The aim here is to find, among 13 crystals of space group P4/mmm, one with a Debye temperature of 698.70 K to within 10.00 K. Each candidate gets its own CHGNet 0.3.0 calculation in the chgnet package, one after the other. The table below collects the volume per atom of each candidate, taken from earlier calculations.

```
candidate	volume per atom (Å³)
Hf2CN	12.091
SrCoCO2	11.404
KNaH2	18.961
Ba2VNiO6	13.035
SrTiAl2O6	10.108
CaCoCO2	10.593
Sr2ZrMnO6	13.333
BaCoCO2	13.136
CaCuO2	12.006
Ba2BiSbO6	16.654
KZr2BiO6	14.509
MoTeO6	14.202
NiSi	11.141
```

In earlier results for crystals of space group P4/mmm, those with a larger volume per atom have tended to show a lower Debye temperature, and we use that to choose the next candidate. We began with Sr2ZrMnO6, whose Debye temperature comes out at 493.87 K. Too low. Going to a smaller volume per atom, we tried SrTiAl2O6 (10.108 Å³) and got 693.13 K. This is the one we were looking for, found after two runs.